Locating the biaxial strain in the (001) plane at which Hg8Te7Se (Pmm2) attains a target volume per atom

Calculations with PBEsol (VASP 6.6.1) are used to find the biaxial strain in the (001) plane that brings the volume per atom of Hg8Te7Se (Pmm2) to 34.28 Å³, within 0.05 Å³. Calculations are available only at the following settings: -2.4, -1.2, 0, +1.2 and +2.4 %.

At 0 %, the initial calculation yields 33.88 Å³. The current value is too low. Since stretching a crystal usually gives it more volume, the next run uses +1.2 % and gives 34.08 Å³. Taking the last two results as linear gives about +2.4 % for the target. The nearest available setting is +2.4 %, with 34.28 Å³. This agrees with the target within the tolerance. The search ends after three runs.

The following table gives each run described above, in the order in which it was made.

\begin{tabular}{lr}
\hline
strain (\%) & volume per atom (Å³) \\
\hline
0 & 33.88 \\
1.2 & 34.08 \\
2.4 & 34.28 \\
\hline
\end{tabular}